**Crystals that contain manganese screened by formation energy**

We look for a formation energy of −0.3537 eV/atom, within 0.0100 eV/atom, among 9 crystals that contain manganese. The formation energy is calculated with PBE in the unnamed plane-wave code, one candidate at a time.

First, the mean nearest-neighbour distance of every candidate. Earlier calculations give these values:

| candidate | structure | mean nearest-neighbour distance (Å) |
|---|---|---|
| MnFe2Ni7Pt2 | Pmm2 | 2.5217 |
| Mn4Al4CoNi3Si4 | P-43m | 2.4344 |
| Mn3SnO | R-3m | 2.2043 |
| MnCdCu4Sn2S8 | Amm2 | 2.3611 |
| TiMnSbAs | P3m1 | 2.5984 |
| Ti2MnFe | P4/mmm | 2.5712 |
| LaMnCuIr2As12 | P-1 | 2.4802 |
| TiTaMn2O6 | R3 | 1.9948 |
| Zr3Mn3Bi2 | R32 | 2.7858 |

Among crystals that contain manganese, a larger mean nearest-neighbour distance mostly goes with a higher formation energy, according to earlier results. That helps us pick the next candidate.

The first candidate is MnCdCu4Sn2S8. Its formation energy comes out as −0.4182 eV/atom. That is too low. So next we pick a crystal with a larger mean nearest-neighbour distance: Mn4Al4CoNi3Si4, at 2.4344 Å. It gives −0.4175 eV/atom. We are below the target. So we look for a larger mean nearest-neighbour distance. LaMnCuIr2As12, at 2.4802 Å, gives −0.3486 eV/atom. This is the crystal we were looking for.